Our question concerns Al2PN (P3m1): what biaxial strain in the (0001) plane brings its in-plane stress to 2.22 GPa, give or take 0.50 GPa? To find out, we run PBEsol calculations in VASP 6.6.1. You are limited to the settings -2, -1, +1 and +2 %, and no runs can be made at values in between.

The first calculation, at +2 %, yields 4.07 GPa. Our current result is too high, and we know that more stretching needs more tensile stress. This tells us which side of the range to search, and the next run, with +1 %, gives 1.96 GPa.

This result is within the tolerance, which completes the search. Interpolated between the runs, the setting for exactly 2.22 GPa comes out at around +1.12 %.